The aim is to find, among 13 crystals of space group P4/mmm, one whose formation energy equals -1.789 eV/atom within 0.100 eV/atom. Candidates are calculated one at a time with PBEsol, using VASP.

Earlier calculations give the mean nearest-neighbour distance for every candidate, as listed in the following table.

```
candidate	mean nearest-neighbour distance (Å)
SrCaCu2O4	2.0813
Ga2NiPt	2.5530
La2AlNiO6	2.0350
Ga2Ir	2.5603
Mn3Fe13	2.4048
Hf2Co4SiGe	2.4887
CaIn2Sn	3.2489
HfTaPb2O6	2.1879
CoRuSi2	2.4339
MnFe3Co2	2.4122
La2AlRuO6	2.0568
KLaHf2Se6	2.7623
Ca4AsPO	2.5294
```

The choice of candidates follows a trend from earlier results for crystals of space group P4/mmm: a larger mean nearest-neighbour distance mostly comes with a higher formation energy. For Ga2Ir, the first candidate, the formation energy comes out as -0.296 eV/atom. Being above the target, the result calls for a smaller mean nearest-neighbour distance. The next candidate, SrCaCu2O4 at 2.0813 Å, gives -1.845 eV/atom. This crystal meets the target, and no further candidates are examined.